At which biaxial strain in the (11-20) plane does the band gap of SiO2 (P6_222) come to 5.290 eV, within 0.010 eV? This is answered with calculations in VASP, using LDA. Calculations are available only at 0, +1, +2 and +3 %.

At 0 %, the first run gives 5.439 eV. With the starting setting at the edge of what is available and its result above the target, the search can only proceed in one direction. It moves to +2 %, where the calculation returns 5.283 eV. The result falls inside the tolerance. The search is complete.